# MgCd2Te2Se (Cm): setting the band gap by varying the thickness of a film with (010) faces

For MgCd2Te2Se (Cm), the thickness of a film with (010) faces is sought at which the band gap comes to 2.113 eV (within 0.030 eV). Calculations with r2SCAN in GPAW 26.7.0 were used for this. The available settings are limited to 4.5, 6.7, 9 and 11.2 Å.

At 9 Å, a value of 2.249 eV is obtained. The value is above the target. Since a single run does not show which way to go, a second one was made at 4.5 Å, giving 2.707 eV. The last step went the wrong way, so 11.2 Å, on the other side, is tried next. It gives 2.133 eV. This falls within the tolerance, so the search is complete after three runs.